### Which of the crystals that contain silicon has the wanted effective hole mass

Among 12 crystals that contain silicon, we look for one with an effective hole mass of 2.0 mₑ, to within 0.1 mₑ. Each candidate is calculated in turn with r2SCAN, using GPAW. From earlier calculations we already know the minimum direct gap of every candidate. They are collected here.

| candidate | structure | minimum direct gap (eV) |
|---|---|---|
| HfSiS4 | I4_1/amd | 2.2 |
| SiGe9 | Imm2 | 0.7 |
| Si3GeSn2 | Imm2 | 0.8 |
| Mg2Si | antifluorite | 2.5 |
| SiGeSn2 | P-4m2 | 0.3 |
| HfTi2SiO8 | Pm | 2.2 |
| Zr3Si3N8 | C2 | 2.0 |
| KAlSiO4 | P6_3 | 5.3 |
| Sc2Si2O7 | Fd-3m | 4.4 |
| Zr3SiO8 | Immm | 3.1 |
| YInSi2O7 | C2 | 4.4 |
| Ca3SiO | Imma | 0.4 |

For crystals that contain silicon, earlier results suggest that where the minimum direct gap is larger, the effective hole mass is mostly larger as well. That points us toward the next candidate.

We start with SiGe9, which gives 0.1 mₑ. That is too low, so we turn to a crystal with a larger minimum direct gap: Sc2Si2O7, whose minimum direct gap is 4.4 eV. It gives 1.4 mₑ. The result falls short of the target. Next comes KAlSiO4, with a larger minimum direct gap of 5.3 eV, and it gives 2.0 mₑ. This is the crystal we were looking for, and the search ends here.